### Screening crystals of four elements for a specified elastic constant C33

With PET-OMAD-S in UPET, 11 crystals of four elements are calculated one at a time until an elastic constant C33 within 10 GPa of 347 GPa is found.

The candidates and their volume per atom, as obtained in earlier calculations, are set out below.

| candidate | structure | volume per atom (Å³) |
|---|---|---|
| Y2Sc2InN5 | I4/mmm | 12.78 |
| Y6GaPbB2 | P4/mmm | 24.29 |
| ZrTaV2Ge2 | P4mm | 15.62 |
| Al2Ga3Sb3P2 | R3m | 24.99 |
| GaIn2SbN2 | P3m1 | 18.57 |
| Li2Ga2HgAs | P3m1 | 18.79 |
| Si3Ge3SnC | P3m1 | 19.75 |
| TiTaNbN3 | P3m1 | 10.10 |
| CdSnBiP | R3m | 30.63 |
| HfWSiC | R3m | 13.98 |
| Hf2Be2AlSb | P-6m2 | 16.12 |

Within crystals of four elements, the volume per atom and the elastic constant C33 have so far tended to move in opposite directions, those with a larger volume per atom mostly having a lower elastic constant C33. This informs the selection. Candidate 1: TiTaNbN3. Result: 393 GPa. Too high. Moving to a larger volume per atom, the search takes Y2Sc2InN5, whose volume per atom is 12.78 Å³, and obtains 343 GPa. This crystal meets the target of 347 GPa, which concludes the search after two runs.